For VGaSb4O10 (Cm) I look for the biaxial strain in the (001) plane that brings the band gap to 2.00 eV, give or take 0.01 eV, using PBE in VASP 6.6.1. Runs are possible at -2.4, -1.6, -0.8 and 0 % only, so I have to work with those points.

At 0 % the first run gives 2.14 eV. My first run was at one end of the range of settings, and its value came out too high. That leaves only settings on one side, so I ran −0.8 % next. It gives 2.07 eV. A straight line through the last two runs reaches the target at about −1.60 %. The nearest available setting is −1.6 %, which gives 2.00 eV. This is close enough to 2.00 eV, and the search ends.